# Selection of a crystal by band gap among crystals that contain hafnium

Among 12 crystals that contain hafnium, one with a band gap of 3.8 eV (tolerance 0.1 eV) is sought. Each candidate is calculated in turn at the PBE level in GPAW 26.7.0. All calculations used geometries relaxed beforehand with PBEsol.

The table below gives the mean atomic mass for each candidate.

```
candidate,structure,mean atomic mass (u)
Hf3Ge3N8,Pm,61.8
BaHf2SnO6,Pmm2,70.9
Sr2HfRuO6,I4/m,55.1
HfSiO4,P2_1/m,45.1
Rb2Hf2Au2PN3,Fmm2,99.5
Ba2ZrHfSe6,P-3m1,101.8
Mg4HfSi2SnN8,P1,35.2
HfTiSiGe,Pm,81.8
HfSnPb2O6,I4/m,80.8
Hf3Ta2Al3,P6_3/mcm,122.3
BaSrHf2O6,Fm-3m,67.8
MgZrHfPbO6,I-4,59.7
```

In earlier results for crystals that contain hafnium, mean atomic mass and band gap mostly change in opposite directions. Candidates are chosen accordingly.

First run: Hf3Ta2Al3, with a band gap of 0.0 eV. Too low. Moving to a lower mean atomic mass, the next run is BaSrHf2O6 (mean atomic mass 67.8 u), with a result of 3.7 eV. This crystal is the one sought, and the search ends.